The in-plane stress of Sc2ZnO4 (spinel) should come to 2.3 GPa, give or take 0.5 GPa. We vary the biaxial strain in the (001) plane and compute the in-plane stress with r2SCAN+D3(BJ) in the unnamed plane-wave code. The available settings are -2, -1, +1 and +2 %. No other settings can be run.

The first run, at -1 %, gives -2.5 GPa. The value so far is too low. Since more stretching needs more tensile stress, the next setting is +1 %. It gives 2.4 GPa. This is within the tolerance, so the search ends.